## Finding a crystal with a set band gap among crystals that contain iodine

Among 10 crystals that contain iodine, the aim was a band gap of 2.7 eV to within 0.1 eV. Each candidate was calculated in turn with r2SCAN+D4 in the unnamed plane-wave code.

For guidance, the mean atomic mass was already available for every candidate, as listed.

| candidate | structure | mean atomic mass (u) |
|---|---|---|
| PbI2 | R-3m | 153.67 |
| KI | CsCl type | 83.00 |
| CsSnI3 | cubic perovskite | 126.46 |
| TlI | CsCl type | 165.64 |
| NiI2 | R-3m | 104.16 |
| CsPbI3 | cubic perovskite | 144.16 |
| NaIO3 | Pnma | 39.58 |
| NH4I | P4/nmm | 24.16 |
| CdI2 | P3m1 | 122.07 |
| BeI2 | Ibam | 87.60 |

Among crystals that contain iodine, earlier results had shown that the band gap was mostly smaller where the mean atomic mass was higher. We used this to pick candidates.

We started with CsSnI3, which gave 0.4 eV.

Since the result was too low, we chose NaIO3, with a lower mean atomic mass of 39.58 u. It gave 4.2 eV.

The linear estimate pointed to a mean atomic mass of about 73.87 u. Among the remaining candidates, KI was nearest with 83.00 u, and it gave 4.0 eV.

The result was above the target, so CdI2 came next, at a higher mean atomic mass of 122.07 u. It gave 2.7 eV.

That matched the target of 2.7 eV, so the search stopped after four runs.